This part looks for a crystal among 9 crystals that contain silicon whose volume per atom is 14.85 Å³, with a tolerance of 0.30 Å³. Candidates are calculated one after the other with PBE, using the unnamed code. Each candidate's mean atomic mass is known in advance and appears in the table below.

| candidate | structure | mean atomic mass (u) |
|---|---|---|
| GaSi | Pnma | 48.90 |
| SiC2F | P6/mmm | 17.78 |
| SiO2 | I-42m | 20.03 |
| Si6Ge | C2/m | 34.45 |
| Hf3MoSi | Pmmm | 131.90 |
| HfSi2 | fluorite | 78.22 |
| VSi2 | P6_222 | 35.70 |
| Ta2Si2O | P6/mmm | 86.81 |
| Ni3Si | P-6m2 | 51.04 |

For crystals that contain silicon, previous calculations suggest that a higher mean atomic mass usually goes together with a larger volume per atom. The search made use of this trend. The first candidate is GaSi, and its volume per atom comes out as 17.75 Å³. The result lies above the target, so Si6Ge is tried next, as its mean atomic mass is lower (34.45 u). It gives 16.45 Å³. This is too high, so the next candidate has a lower mean atomic mass: SiO2, with 20.03 u. It gives 14.83 Å³. Since this lies within the tolerance, this crystal is the one being searched for.